In this example we wanted to know at which pressure the density of Fe2SeS (P-6m2) reached 7.333 g/cm³, within 0.010 g/cm³. We answered this with PBEsol calculations in VASP. We could only run calculations at 0, 2, 4 and 6 GPa, so we limited the search to these settings.

We started at 0 GPa and got 7.251 g/cm³. We were too low at this stage. Since pressure raises the density, we moved to 4 GPa, on the side that should correct this. That run gave 7.404 g/cm³.

We drew a straight line through the last two results. It crossed the target at about 2.1 GPa, so we ran the nearest available setting, 2 GPa, and got 7.330 g/cm³. That was close enough, and the search ended here.